## Crystals of space group Cm: search for a crystal with the required band gap

The task was to find which of 10 crystals of space group Cm has a band gap of 1.0 eV, within 0.1 eV. The band gap was calculated for one candidate at a time with revTPSS in VASP 6.6.1. The geometries used were taken from prior relaxations with PBEsol. The mean atomic mass was known for each candidate in advance:

| candidate | mean atomic mass (u) |
|---|---|
| YSc2Al3N6 | 28.7 |
| Sc2TiSiO7 | 25.3 |
| Ge3Sn2Te3Se2 | 99.6 |
| Si2Ge3Pb | 80.2 |
| Nb2B2SO7 | 29.3 |
| GaIn2Sb3N6 | 62.4 |
| Zr2HfTi4TaSi8 | 59.9 |
| AlGaInSbN2 | 60.2 |
| TaNbP4 | 66.3 |
| Zn2SeS | 60.4 |

Previous results for crystals of space group Cm had shown that a higher mean atomic mass was mostly accompanied by a smaller band gap, and the next pick was based on this.

Run one was done for TaNbP4 and gave 0.0 eV.

Too low. The next candidate, Zr2HfTi4TaSi8, had a lower mean atomic mass (59.9 u) and gave 0.0 eV.

With the result too low, the search moved to a lower mean atomic mass: Nb2B2SO7 (29.3 u), which gave 1.2 eV.

Result: no crystal found. The rule used for the search, together with the results obtained, indicated a mean atomic mass between 29.3 u and 59.9 u. None of the candidates not yet tried lay within those limits. The closest was Nb2B2SO7, at 1.2 eV. In total, three runs were made.